**Finding the share of N replaced by As that gives Ta2Nb3N5 (C2) the right distance to the site's neighbours**

Calculations with PBE in VASP are used to track down the share of N replaced by As at which the distance to the site's neighbours of Ta2Nb3N5 (C2) comes to 2.4529 Å, allowing a margin of 0.0100 Å. Runs are available at 0, 6.67, 10 and 20 % and at no other settings.

Starting at 10 %, the calculation returns 2.4192 Å. Too low, then. With just one result there is no telling which way to turn, so the search tries 6.67 % next and obtains 2.4050 Å. Fitting a straight line to the last two points puts the target near 17.9 %. At 20 %, the nearest setting available, the result is 2.4476 Å. This result is close enough to the target of 2.4529 Å, and the search stops.

The following table brings all of the runs together, keeping the order in which they were done.

```json
[
  {"share replaced (%)": 10, "mean distance to neighbours (Å)": 2.4192},
  {"share replaced (%)": 6.67, "mean distance to neighbours (Å)": 2.4050},
  {"share replaced (%)": 20, "mean distance to neighbours (Å)": 2.4476}
]
```